This search finds the pressure for which YScGaN3 (Imm2) reaches a minimum direct gap of 3.108 eV, with a tolerance of 0.010 eV. Runs use GLLB-SC in GPAW 26.7.0. Before the calculations, each structure was relaxed with PBEsol. Permitted settings for the runs are 0, 5, 10 and 15 GPa. Intermediate values are not available.

The first run, at 0 GPa, gives 3.201 eV. The first run already used a setting at the end of the range, and its value came out too high. That leaves only the settings on one side of it, so the next run uses 5 GPa. It gives 3.108 eV. That meets the target within the tolerance. The search stops here after two runs.